A density of 8.112 g/cm³, within 0.200 g/cm³, was sought among 10 crystals of space group Cmmm that contain platinum by calculating one candidate at a time with PBEsol in Quantum ESPRESSO 7.5. For all candidates, the mean atomic mass is known in advance, as listed below.

\begin{tabular}{lr}
\hline
candidate & mean atomic mass (u) \\
\hline
Al4CuPt2Ir & 94.23 \\
Al4Ni3Pt & 59.89 \\
Al3Pt5 & 132.04 \\
Al6CuPt3Rh2 & 84.71 \\
CaAgPt4 & 154.71 \\
Cu5Pt & 85.47 \\
Fe2NiPt & 91.37 \\
Al6Ni2CuPt3 & 77.34 \\
Ba2Pd5Pt5 & 148.51 \\
Mn3Zn4Pt & 77.68 \\
\hline
\end{tabular}

Earlier results for crystals of space group Cmmm that contain platinum show that those with a higher mean atomic mass mostly have a higher density. This relation was used to guide the choice of candidates.

The search was begun with CaAgPt4, for which 13.689 g/cm³ was obtained.

This result is too high, so a candidate with a lower mean atomic mass was taken next: Mn3Zn4Pt, with a mean atomic mass of 77.68 u. It gave 9.767 g/cm³.

Too high a result led to the choice of a crystal with a lower mean atomic mass, namely Al4Ni3Pt (59.89 u), which yielded 8.040 g/cm³.

With this, the sought crystal was found after three runs in total.